Finding a crystal with a wanted elastic constant C44 among crystals that contain gallium

Among 14 crystals that contain gallium, I looked for one with an elastic constant C44 of 14.6 GPa, within 1.0 GPa, calculating the elastic constant C44 with PET-MAD-S 1.6 in UPET 0.3.1 for one candidate at a time. For each candidate, the formation energy has been calculated previously and is given in the following table.

```
candidate     structure  formation energy (eV/atom)
GaPt3        Cu3Au type                     -0.4655
ScAl2GaN4          P3m1                     -1.4130
Ga4InSb4As          R3m                     -0.2372
AlGaAg2S4           I-4                     -0.7954
Ga5As2P3            R3m                     -0.4826
LiSc2Ga2         P4/mbm                     -0.5176
GaIn4Sb2P3          R3m                     -0.2339
Ga3In2AuSb6        P3m1                     -0.1393
AlGa5InSb7          R3m                     -0.2308
Ga2InSbP2          P3m1                     -0.2619
Al3GaInAs5          R3m                     -0.5160
Al2Ga4As3N3        P3m1                     -0.4081
AlGa2In3As6        P3m1                     -0.4132
AlGa2AsN2          P3m1                     -0.5479
```

For crystals that contain gallium, earlier results indicate that the elastic constant C44 is mostly lower where the formation energy is higher. The choice of candidates followed this.

1. The first candidate was Ga4InSb4As, for which the elastic constant C44 came out as 24.8 GPa.
2. That is too high, so I took a crystal with a higher formation energy next: Ga3In2AuSb6, with a formation energy of -0.1393 eV/atom. It gave 15.3 GPa.

That result identifies the crystal I was looking for, and no further candidates were examined.